### Matching a wanted effective electron mass within crystals that contain selenium: a computational search

We search 13 crystals that contain selenium for one with an effective electron mass of 0.39 mₑ (to within 0.02 mₑ), calculating candidates one by one with r2SCAN in VASP 6.6.1. From earlier calculations, the candidates have the following values of minimum direct gap.

| candidate | minimum direct gap (eV) |
|---|---|
| Ca3SeS2 (P-6m2) | 3.01 |
| GeSnSeS3 (P1) | 2.36 |
| Zn3Cd3SeS5 (P3m1) | 1.68 |
| Ag3AsSe3 (R3c) | 1.44 |
| Zn2SeS (R3m) | 2.04 |
| LiInSe2 (I4_1/amd) | 1.37 |
| Li2GeSe3 (Imm2) | 1.00 |
| In2BiSe4 (P4/nnc) | 2.05 |
| MgAl2Se4 (I-42m) | 2.78 |
| Mg3Hg2Se5 (I-4m2) | 0.97 |
| K3NaSe2O6 (P-3) | 5.10 |
| Zn2Cd3Se5 (R3m) | 1.12 |
| AuIrSe2 (R-3m) | 1.36 |

We are guided by a trend from earlier results for crystals that contain selenium: a larger minimum direct gap mostly comes with a larger effective electron mass.

Starting with In2BiSe4, we obtain an effective electron mass of 0.32 mₑ. Since the value falls short, we try GeSnSeS3, whose minimum direct gap is larger at 2.36 eV. It gives 0.38 mₑ. This crystal fits the search, and no further candidates need to be checked.